Problem: from 12 crystals of three elements, find a crystal with a longitudinal speed of sound of 6.21 km/s (tolerance 0.10 km/s). The longitudinal speed of sound is computed with r2SCAN in the unnamed code for one candidate at a time.

Known mean atomic masses of the candidates:

```json
[
  {"candidate": "Li8TiO6", "structure": "P6_3cm", "mean atomic mass (u)": 13.29},
  {"candidate": "Sc2AlRu", "structure": "P4/mmm", "mean atomic mass (u)": 54.49},
  {"candidate": "Ti2RuMo", "structure": "P4/mmm", "mean atomic mass (u)": 73.19},
  {"candidate": "Ta3NbC4", "structure": "P4/mmm", "mean atomic mass (u)": 85.47},
  {"candidate": "Y2BiSb", "structure": "P4/mmm", "mean atomic mass (u)": 127.14},
  {"candidate": "RbSnI3", "structure": "cubic perovskite", "mean atomic mass (u)": 116.98},
  {"candidate": "HfRuN", "structure": "P3m1", "mean atomic mass (u)": 97.86},
  {"candidate": "ZrHfN2", "structure": "P4/mmm", "mean atomic mass (u)": 74.43},
  {"candidate": "GeSnO4", "structure": "P-42_1m", "mean atomic mass (u)": 42.56},
  {"candidate": "MgZnO2", "structure": "P4/mmm", "mean atomic mass (u)": 30.42},
  {"candidate": "BPO4", "structure": "I-4", "mean atomic mass (u)": 17.63},
  {"candidate": "Ga3As2P", "structure": "P3m1", "mean atomic mass (u)": 65.00}
]
```

For crystals of three elements, earlier results suggest that a higher mean atomic mass usually comes with a lower longitudinal speed of sound, so the choice follows that trend.

1. The search begins with BPO4, and the result is 7.39 km/s.
2. A candidate with a higher mean atomic mass should bring the value down. The next one is GeSnO4, whose mean atomic mass is 42.56 u, and it gives 7.58 km/s.
3. The result for GeSnO4 departs from the expected trend and takes the value away from the target, so the mean atomic mass cannot be all that matters. The search continues. A candidate with a higher mean atomic mass should bring the value down. The next one is Ti2RuMo, whose mean atomic mass is 73.19 u, and it gives 6.19 km/s.

Its result lies within the tolerance, so this is the crystal that was looked for.